The volume per atom of GaCuSe2 (I-42d) is to be brought to 21.5 Å³, within 0.1 Å³, by choosing the pressure. The calculations use SevenNet 0.13.0 with SevenNet-l3i5. Calculations can be done at 0, 2, 4 and 6 GPa and at no other setting.

The first value, obtained at 0 GPa, is 22.6 Å³. It is known that pressure lowers the volume per atom. With the current value too high, the search continues at 2 GPa, which yields 21.9 Å³. A straight line through the last two runs reaches the target at about 3.1 GPa. The nearest setting available is 4 GPa, which gives 21.3 Å³. The results for the adjacent settings 2 GPa and 4 GPa enclose 21.5 Å³, yet each lies outside the tolerance. The closest result belongs to 4 GPa and amounts to 21.3 Å³. Joining the two results by a straight line gives an estimate of about 3.3 GPa for the target.